Calculations with PBEsol in GPAW serve to locate the biaxial strain in the (100) plane at which ZrTiO4 (Cmmm) reaches a mean nearest-neighbour distance of 1.9703 Å, within 0.0009 Å. Only the settings -2.4, -1.6, -0.8 and 0 % were available for the runs.

Starting at -0.8 %, the calculation gives 1.9831 Å. With the value too high, the choice of the next setting follows from the fact that stretching a crystal usually moves its atoms apart. It is -1.6 %, with a result of 1.9789 Å. Moving in the right direction but falling short, the search continues at -2.4 %, which gives 1.9702 Å. With this value inside the tolerance, the search stops after three runs. Interpolation between the runs puts the setting for exactly 1.9703 Å at about -2.391 %.